Minimum direct gap of ZrHf2TiO8 (C2/m) as a function of biaxial strain in the (001) plane

We want the biaxial strain in the (001) plane that brings the minimum direct gap of ZrHf2TiO8 (C2/m) to 4.100 eV. A deviation of up to 0.004 eV is accepted. The runs use HSE06, in VASP. Only a fixed set of settings is allowed: 0, +0.5, +1 and +1.5 %.

A first calculation at +1 % gives 4.125 eV. That is too high. A second point is needed to see the trend. At 0 % the value is 4.183 eV. A linear estimate from the last two points puts the target near +1.43 %. We run at +1.5 %, the closest setting on offer, and get 4.100 eV. That is close enough to 4.100 eV. The search stops after three runs.

All of these runs are collected in the following table. They appear in the order they were carried out.

```
strain (%)  minimum direct gap (eV)
1                             4.125
0                             4.183
1.5                           4.100
```